Goal: among 8 crystals that contain lithium, one with a minimum direct gap of 1.48 eV, within 0.20 eV. The minimum direct gap is calculated per candidate with HSE06+D3(BJ) in VASP. Structure relaxation was done separately, with PBE, before these runs.

The following table gives the known mean atomic mass for each candidate.

| candidate | mean atomic mass (u) |
|---|---|
| LiAgF2 (P3m1) | 38.2 |
| LiAgF2 (I-42d) | 38.2 |
| LiAgF2 (P6_3/mmc) | 38.2 |
| CsLi3O2 (P-3m1) | 31.0 |
| LiInTe2 (I4/mcm) | 94.2 |
| Li3Bi (P6_3/mmc) | 57.4 |
| LiCl (wurtzite) | 21.2 |
| LiI (wurtzite) | 66.9 |

Earlier results for crystals that contain lithium show that those with a higher mean atomic mass mostly have a smaller minimum direct gap. This guides the choice of the next candidate.

For LiAgF2 (P6_3/mmc), the first candidate, the calculation gives 3.95 eV. This is too high, so the next candidate has a higher mean atomic mass: LiI, with 66.9 u. It gives 5.37 eV. The rule of thumb fails for LiI, whose result moved away from the target. Since the mean atomic mass is not the only factor, we keep searching. We need a lower value and therefore a higher mean atomic mass. The next candidate, LiInTe2 (94.2 u), yields 1.33 eV. The search ends with this crystal, which meets the target after three runs.